Screening of crystals that contain lead by volume per atom

Task: among 11 crystals that contain lead, find one with a volume per atom of 14.2 Å³ ± 0.7 Å³. Candidates are calculated one by one with PET-OMat-S in UPET 0.3.1. Known mean atomic masses of the candidates:

| candidate | structure | mean atomic mass (u) |
|---|---|---|
| Zn2Hg3Pb3Se8 | Cmm2 | 124.12 |
| Na6WPbO8 | P2 | 41.06 |
| SnPb3S4 | Pm-3m | 108.57 |
| Pb7Te2S5 | C2/m | 133.28 |
| SiGe2Pb | P-4m2 | 95.14 |
| Zn3PbTe2Se2 | R3m | 102.06 |
| MgPbSe2 | P4/mmm | 97.36 |
| ScTaPb2O6 | Pmm2 | 73.63 |
| LaInPb | I4_1md | 153.64 |
| ZrTi2Pb3O9 | Pmm2 | 63.50 |
| Sn3PbTe4 | Pm-3m | 134.22 |

The selection was guided by earlier results for crystals that contain lead, according to which those with a higher mean atomic mass mostly have a larger volume per atom.

1. First run, SnPb3S4: volume per atom 26.6 Å³.
2. The value exceeds the target. A lower mean atomic mass is chosen, that of Na6WPbO8 (41.06 u), giving 13.2 Å³.
3. To raise the value, ZrTi2Pb3O9 is calculated (mean atomic mass 63.50 u, higher): 14.3 Å³.

This matches the target within the tolerance, and the search ends with this crystal.